We look for a volume per atom of 22.35 Å³, within 0.50 Å³, among 13 crystals that contain hafnium. Each candidate is calculated in turn with PET-OMat-S in UPET 0.3.1. The mean atomic mass of each candidate is already known and is listed below.

```
candidate         mean atomic mass (u)
Zr3Hf2Al (R32)                   109.6
KHf2BiO6 (Pmm2)                   70.1
Hf3GeSnC3 (P3m1)                  95.4
HfTiSi (P-62m)                    84.8
HfWCN (R3m)                       97.1
Hf2SiN3 (C2/m)                    71.2
ZrHf4NbN6 (P3m1)                  81.8
HfTi2N3 (Immm)                    52.7
HfSiGe4N8 (C2/m)                  43.5
HfTaVN3 (P3m1)                    75.4
Hf2Nb3N5 (R-3m)                   70.6
Hf6BiSb (P-6m2)                  175.2
Hf3CN (R-3)                      112.3
```

In previous results for crystals that contain hafnium, the volume per atom is mostly larger when the mean atomic mass is higher. That trend guides which candidate to try.

We start with HfTiSi. Its volume per atom comes out as 17.28 Å³.

The result is too low. We move to a crystal with a higher mean atomic mass, Hf3CN (112.3 u), which gives 14.36 Å³.

Against expectation, the result for Hf3CN is further off. So more than the mean atomic mass matters, and we keep searching. Since the value lies below the target, we take Hf6BiSb, whose mean atomic mass is higher at 175.2 u. Its result is 22.27 Å³.

The result is within the tolerance. This is the crystal we were searching for.